Which of 11 crystals that contain boron has a minimum direct gap of 1.72 eV, within 0.20 eV? We calculate the minimum direct gap for one candidate at a time, using PBE in GPAW. The crystal structures were relaxed with r2SCAN before these calculations.

For each candidate, the mean atomic mass is known in advance. The values are listed here.

```
candidate,structure,mean atomic mass (u)
GaB2PN2,P3m1,25
B3Sb2As,I-4m2,58
ScAlBN3,P-3m1,21
BNO4,P3_121,15
Sc2AlBN4,Pm,23
BCl3,P6_3/m,29
AlB2PN2,I-4m2,18
BAsO4,P3_121,25
B6O,R-3m,12
AlIn2BN4,Pm,40
AlGaBAs3,P3m1,55
```

Among crystals that contain boron, a higher mean atomic mass mostly goes with a smaller minimum direct gap. This is known from earlier results. It guided my choice.

The search begins with B3Sb2As. Its minimum direct gap is 0.78 eV. That value is too low. We move to a lower mean atomic mass and take AlGaBAs3, whose mean atomic mass is 55 u. The result is 0.34 eV. For AlGaBAs3, the result went the wrong way. The rule of thumb does not hold here. The mean atomic mass alone does not decide the result. The search goes on. Since the result is too low, we look for a lower mean atomic mass. AlIn2BN4 has 40 u. Its result is 0.76 eV. Since the result is too low, we look for a lower mean atomic mass. GaB2PN2 has 25 u. Its result is 1.29 eV. Fitting a straight line to the last two results, we expect the target at a mean atomic mass of about 13 u. The best match left is B6O, with 12 u. This gives 1.89 eV. This is within the tolerance. So this crystal is the one, found after five runs.